**Finding the strain along [001] under uniaxial stress that gives Si3Ge2SnC2 (Cm) a chosen density**

The strain along [001] under uniaxial stress is varied until the density of Si3Ge2SnC2 (Cm), calculated with GFN1-xTB in tblite 0.8.0, lies within 0.004 g/cm³ of 4.593 g/cm³. The choice is limited to -2, -1, 0, +1 and +2 %, since runs are possible only there.

The first run, at 0 %, gives 4.551 g/cm³.

-2 % comes next and gives 4.592 g/cm³. It was chosen because the value so far is too low and stretching a crystal usually lowers its density. The search therefore ends, since the result is within the tolerance.